Which of 15 films with (0001) faces has a surface energy of 1.53 J/m², within 0.10 J/m²? To answer this, PET-OMAD-S calculations are run in UPET on one candidate after another. The following table collects the mean nearest-neighbour distance of every candidate, taken from earlier calculations.

| candidate | crystal structure | film | mean nearest-neighbour distance (Å) |
|---|---|---|---|
| Cu(0001) | hcp | 12.5 Å | 2.5147 |
| GaAs(0001) | R-3m | 6.7 Å | 2.4054 |
| Tl3Pb(0001) | P6_3/mmc | 8.4 Å | 3.3418 |
| In2Se3(0001) | R-3c | 6.3 Å | 2.5822 |
| Pb(0001) | hcp | 8.8 Å | 3.4433 |
| K(0001) | hcp | 15.6 Å | 4.6372 |
| Ga2InAu2(0001) | P6_3/mmc | 19.7 Å | 2.6295 |
| Pd(0001) | hcp | 9.3 Å | 2.7194 |
| SrIn3(0001) | P6_3/mmc | 7.5 Å | 3.2033 |
| Si3N4(0001) | P6_3/m | 5.9 Å | 1.6630 |
| BaPb3(0001) | R-3m | 5.7 Å | 3.3133 |
| TaGe2(0001) | P6_222 | 11.2 Å | 2.6312 |
| TiC(0001) | P6_3/mmc | 12.9 Å | 2.0661 |
| MgTiO3(0001) | R-3 | 18.5 Å | 1.8921 |
| Mn(0001) | hcp | 8.0 Å | 2.3498 |

Earlier results for films with (0001) faces indicate that a larger mean nearest-neighbour distance mostly goes together with a lower surface energy. The choice of candidates was based on this.

The first calculation is made for In2Se3(0001) and gives 0.21 J/m². This is too low, so a crystal with a smaller mean nearest-neighbour distance is tried next: Si3N4(0001), whose mean nearest-neighbour distance is 1.6630 Å. It gives 2.75 J/m². A straight line through the last two results puts the target at a mean nearest-neighbour distance of about 2.1045 Å. Of the remaining candidates, TiC(0001) comes nearest, with 2.0661 Å, and it gives 1.92 J/m². The last two results define a straight line that reaches the target at a mean nearest-neighbour distance of about 2.2555 Å. Of the candidates not yet calculated, Mn(0001) (2.3498 Å) is closest, and its result is 3.09 J/m². Against the rule of thumb, Mn(0001) lies further from the target than the previous candidate. Evidently the mean nearest-neighbour distance is not all that counts, and further candidates are considered. With the result too high, Cu(0001) is chosen next for its larger mean nearest-neighbour distance of 2.5147 Å. It gives 1.63 J/m². This value meets the target within the tolerance, so this crystal is the one being looked for.